The target is a density of 4.62 g/cm³ for Sc4Al3GaN8 (Pm), within 0.01 g/cm³. We calculate with PBEsol in VASP to locate the strain along [100] under uniaxial stress that gives it. Runs are available at -2, -1, 0, +1 and +2 % and at no other setting.

At 0 %, the first calculation yields 4.59 g/cm³. The value so far is too low. Since stretching a crystal usually lowers its density, the search moves to −2 %, which gives 4.65 g/cm³. A straight line through the last two runs reaches the target at about −1.0 %. The nearest available setting, −1 %, gives 4.62 g/cm³. That meets the target of 4.62 g/cm³ within the tolerance, and the search stops after three runs.